## Change in volume per atom of bismuth-doped crystals: screening for a target value

Which of 16 bismuth-doped crystals has a change in volume per atom of 0.852 %, within 0.200 %? The change in volume per atom is calculated with MACE-MPA-0+D3(BJ) in MACE, one candidate at a time.

The table below lists the distance to the site's neighbours for each candidate, as obtained in earlier calculations.

```json
[
  {"candidate": "SiSe2", "crystal structure": "Ibam", "defect": "Bi-doped, cell of 48 atoms", "mean distance to neighbours (Å)": 2.7857},
  {"candidate": "Ta2VO6", "crystal structure": "P4_2/mnm", "defect": "Bi-doped, cell of 36 atoms", "mean distance to neighbours (Å)": 2.2947},
  {"candidate": "In4Te2SeS", "crystal structure": "P3m1", "defect": "Bi-doped, cell of 32 atoms", "mean distance to neighbours (Å)": 2.8761},
  {"candidate": "WTeSe", "crystal structure": "P-6m2", "defect": "Bi-doped, cell of 24 atoms", "mean distance to neighbours (Å)": 2.9815},
  {"candidate": "Sb2TeSe2", "crystal structure": "R3m", "defect": "Bi-doped, cell of 35 atoms", "mean distance to neighbours (Å)": 2.9517},
  {"candidate": "W2SeS3", "crystal structure": "P3m1", "defect": "Bi-doped, cell of 24 atoms", "mean distance to neighbours (Å)": 2.6745},
  {"candidate": "Sb2As2Te3Se3", "crystal structure": "R3m", "defect": "Bi-doped, cell of 30 atoms", "mean distance to neighbours (Å)": 3.0108},
  {"candidate": "TiO2", "crystal structure": "Pbcn", "defect": "Bi-doped, cell of 24 atoms", "mean distance to neighbours (Å)": 2.2144},
  {"candidate": "MoS2", "crystal structure": "P6_3/mmc", "defect": "Bi-doped, cell of 24 atoms", "mean distance to neighbours (Å)": 2.6336},
  {"candidate": "WMo3S8", "crystal structure": "Pmm2", "defect": "Bi-doped, cell of 24 atoms", "mean distance to neighbours (Å)": 2.6295},
  {"candidate": "Sb2S3", "crystal structure": "Pnma", "defect": "Bi-doped, cell of 40 atoms", "mean distance to neighbours (Å)": 2.6995},
  {"candidate": "ZnPS3", "crystal structure": "C2/m", "defect": "Bi-doped, cell of 30 atoms", "mean distance to neighbours (Å)": 2.6528},
  {"candidate": "HfCdB2O6", "crystal structure": "R-3", "defect": "Bi-doped, cell of 40 atoms", "mean distance to neighbours (Å)": 2.3784},
  {"candidate": "Cd2TeSe", "crystal structure": "P3m1", "defect": "Bi-doped, cell of 32 atoms", "mean distance to neighbours (Å)": 2.9913},
  {"candidate": "BaZrO3", "crystal structure": "cubic perovskite", "defect": "Bi-doped, cell of 40 atoms", "mean distance to neighbours (Å)": 2.2244},
  {"candidate": "WMoSeS3", "crystal structure": "P3m1", "defect": "Bi-doped, cell of 24 atoms", "mean distance to neighbours (Å)": 2.6743}
]
```

For bismuth-doped crystals, a larger distance to the site's neighbours has mostly been found together with a smaller change in volume per atom in earlier results. The next candidate was selected on this basis.

1. First run, Bi-doped BaZrO3: change in volume per atom 1.284 %.
2. Since the result is too high, Bi-doped Ta2VO6 follows, its distance to the site's neighbours being larger at 2.2947 Å. It gives 3.599 %.
3. Bi-doped Ta2VO6 does not follow the rule of thumb: its result moved away from the target. Factors besides the distance to the site's neighbours matter. Search continued. Since the result is too high, Bi-doped WMoSeS3 follows, its distance to the site's neighbours being larger at 2.6743 Å. It gives 4.032 %.
4. Departure from the rule of thumb at Bi-doped WMoSeS3: the result moved away from the target. More than the distance to the site's neighbours is involved. The search is continued. To bring the value down, Bi-doped Sb2As2Te3Se3 is calculated (distance to the site's neighbours 3.0108 Å, larger): −0.677 %.
5. A straight line through the last two results puts the target at a distance to the site's neighbours of about 2.9015 Å. Of those left, Bi-doped In4Te2SeS comes nearest (2.8761 Å) and gives 0.659 %.

With this result the search ends, since this crystal is the one being looked for.